## Screening crystals with the rock-salt structure by volume per atom

Using r2SCAN in VASP, we calculate the volume per atom of 15 crystals with the rock-salt structure one at a time until one lies within 0.90 Å³ of 21.04 Å³.

The mean atomic mass of every candidate is already known and is listed below.

```
candidate	mean atomic mass (u)
AuSn	158
RbF	52
ScS	39
BeO	13
BAs	43
SiC	20
YbTe	150
PdSi	67
NdO	80
SnTe	123
VO	33
MgS	28
ErS	100
HoSe	122
ErAs	121
```

Among crystals with the rock-salt structure, a higher mean atomic mass has mostly gone with a larger volume per atom in earlier results. The search uses this to choose candidates.

The first candidate is NdO. Its volume per atom comes out as 15.73 Å³. We need a higher value and therefore a higher mean atomic mass. The next candidate, ErAs (121 u), yields 24.20 Å³. The last two results, joined by a straight line, point to a mean atomic mass near 106 u. Running ErS, whose mean atomic mass of 100 u is the nearest among those left, gives 21.05 Å³. The result matches the target of 21.04 Å³, so this is the crystal sought. The search ends after three runs.